For SrH2 (fluorite), we look for the biaxial strain in the (111) plane that gives a maximum zone-centre phonon frequency without LO shift of 936.17 cm⁻¹ within 1.00 cm⁻¹. The maximum zone-centre phonon frequency without LO shift is calculated with SevenNet-0+D3(BJ), using SevenNet 0.13.0. Runs can be done at -2.4, -1.2, 0, +1.2 and +2.4 %, and at no other setting.

Starting at −1.2 %, the calculation gives 933.53 cm⁻¹. The result is too low, and one point does not give a direction. A second run at −2.4 % gives 936.23 cm⁻¹. This result is within the tolerance, and the search ends after two runs. An interpolation between the runs places exactly 936.17 cm⁻¹ at about −2.37 %.